Screening crystals of three elements by elastic constant C44

There are 17 crystals of three elements to choose from. We want one with an elastic constant C44 of 69.00 GPa, give or take 2.00 GPa. We calculate one candidate at a time with PET-MAD-S 1.6 in UPET.

We already have the mean nearest-neighbour distance for each candidate from earlier calculations. Here they are.

| candidate | mean nearest-neighbour distance (Å) |
|---|---|
| Al2CuPt (P3m1) | 2.5143 |
| TiSnC2 (P-4m2) | 2.0939 |
| Zr2RuC (P6_3/mmc) | 2.4350 |
| NaSnSb (P6_3mc) | 3.0221 |
| MgZnSe2 (R-3m) | 2.6865 |
| Zr2GaSb3 (P-4m2) | 2.9241 |
| Hf2GaC (R-3m) | 2.4309 |
| ZnHgS2 (P4/mmm) | 2.6504 |
| TiRuGe (P4/nmm) | 2.5799 |
| Ba2TiO4 (I4/mmm) | 2.2060 |
| CuAgSn (R-3m) | 2.6100 |
| Zn3CdAu4 (R-3m) | 2.7691 |
| Ti5W3C4 (R3m) | 2.1037 |
| AlInBi2 (P-4m2) | 2.8079 |
| KCaI3 (P4/mbm) | 3.2251 |
| Mg2PCl (P3m1) | 2.4991 |
| SrNbO3 (cubic perovskite) | 2.1867 |

I used a trend from earlier results for crystals of three elements. In these, a larger mean nearest-neighbour distance mostly comes with a lower elastic constant C44. First we calculate MgZnSe2. It gives 29.59 GPa. Since the result is too low, we look for a smaller mean nearest-neighbour distance. Ti5W3C4 has 2.1037 Å. Its result is 24.31 GPa. With Ti5W3C4, we got further from the target. This does not fit the rule of thumb. The mean nearest-neighbour distance is only part of the story. The search continues. Since the result is too low, we look for a smaller mean nearest-neighbour distance. TiSnC2 has 2.0939 Å. Its result is 70.24 GPa. That matches the target of 69.00 GPa within the tolerance. The search ends with this crystal.